Using PBE in VASP 6.6.1, we go through 12 crystals of two elements one by one, looking for a volume per atom of 9.29 Å³ within 2.00 Å³.

For every candidate, the mean atomic mass is known in advance. Here they are:

```
candidate           mean atomic mass (u)
TaH4 (P4_2/nmc)                     37.0
CdF2 (P-1)                          50.1
CsLa5 (P4/mmm)                     137.9
CaOs3 (I4/mmm)                     152.7
AuS2 (Pnnm)                         87.0
Li2B (Immm)                          8.2
InRu2 (P4/mmm)                     105.7
Ga2S5 (P-3m1)                       42.8
Ba3Lu (Cu3Au type)                 146.7
BeAs3 (Cu3Au type)                  58.4
MoBr3 (Fm-3m)                       83.9
Mo2Ge (P4/mmm)                      88.2
```

Among crystals of two elements, a higher mean atomic mass has mostly gone with a larger volume per atom in earlier results. We use that to guide the choice.

To start, we calculate Ga2S5 and get 33.28 Å³. The value lies above the target, and Li2B, whose mean atomic mass of 8.2 u is lower, is tried next. The result is 9.27 Å³. So this is the one, and no further candidates need checking.